Finding the biaxial strain in the (010) plane that gives ZrTa3WC5 (Cm) a chosen density

For ZrTa3WC5 (Cm), we need the biaxial strain in the (010) plane at which its density comes to 12.920 g/cm³ within 0.020 g/cm³. We find it with MACE-MPA-0 runs in MACE 0.3.16. Runs can only be done at -0.75, 0, +0.75 and +1.5 %.

At 0 %, the first result is 12.844 g/cm³.

So far the result is too low. Given that stretching a crystal usually lowers its density, -0.75 % is the natural next step, and it gives 12.962 g/cm³. The search ends without a match. Between the neighbouring settings -0.75 % and 0 % the results bracket 12.920 g/cm³, but both miss the tolerance. -0.75 % comes closest at 12.962 g/cm³. Interpolating linearly, the target would be reached at about -0.48 %.